The in-plane stress of Ba2ZrPbO6 (P4/mmm) depends on the biaxial strain in the (110) plane. Target: 1.34 GPa, tolerance 0.30 GPa. Each run is a vdW-DF-C09 calculation in SIESTA 5.4.2. We can run at -1, -0.5, +0.5 and +1 % and at no other setting.

We begin at -0.5 % and get -1.59 GPa. It is known that more stretching needs more tensile stress. The value is too low, so +1 % is the next setting. It gives 2.91 GPa.

A linear estimate puts the target near +0.48 %. The run at +0.5 %, the nearest available, gives 1.50 GPa. The target was 1.34 GPa. This result is within the tolerance, so the search stops.